The aim of this search is to identify, among 12 films that contain platinum, one whose ionisation energy equals 5.90 eV to within 0.10 eV. Each candidate was calculated individually with Quantum ESPRESSO at the PBE level. The table below gives the mean nearest-neighbour distance of each candidate, taken from earlier calculations.

```
candidate          crystal structure    film  mean nearest-neighbour distance (Å)
Pt3Ge2(100)                     Cmcm   3.5 Å                               2.4024
Cs2PtI3Cl3(11-20)                R3m   4.0 Å                               2.7228
PdPtS2(100)                     P2/m  15.3 Å                               2.3116
TiPtSi2(100)                  Pmn2_1   3.6 Å                               2.4022
Zr2Pt2SiGe(11-20)                R3m   8.7 Å                               2.5751
PtSb2(001)                      Pa-3   6.5 Å                               2.6278
TiPtSi(110)             half-Heusler  10.4 Å                               2.4919
Na2PtO2(010)                    Immm   9.3 Å                               2.1499
Zr2NiPtSn2(11-20)                R3m   4.4 Å                               2.5522
TiPtSiGe(100)                 Pmn2_1   3.6 Å                               2.4062
K2PtBr6(111)                   Fm-3m  18.3 Å                               2.7479
K2PtCl6(111)                   Fm-3m  17.3 Å                               2.5886
```

Previous results for films that contain platinum show a general tendency for the ionisation energy to be higher when the mean nearest-neighbour distance is larger, and candidates were chosen with this in mind.

The first calculation, for Pt3Ge2(100), yields an ionisation energy of 4.99 eV. The result is under the target, so we moved to Zr2NiPtSn2(11-20), a crystal with a larger mean nearest-neighbour distance (2.5522 Å). Its value is 4.13 eV. The result for Zr2NiPtSn2(11-20) moved away from the target, contrary to the rule of thumb, so the mean nearest-neighbour distance is evidently not the only factor. As the result falls short of the target, we turned to K2PtBr6(111), whose mean nearest-neighbour distance is larger (2.7479 Å). The calculated value is 6.25 eV. A linear estimate from the two most recent results places the target near a mean nearest-neighbour distance of 2.7156 Å. The nearest remaining candidate is Cs2PtI3Cl3(11-20), with 2.7228 Å, which yields 5.93 eV. This crystal meets the requirement, and no further candidates were examined.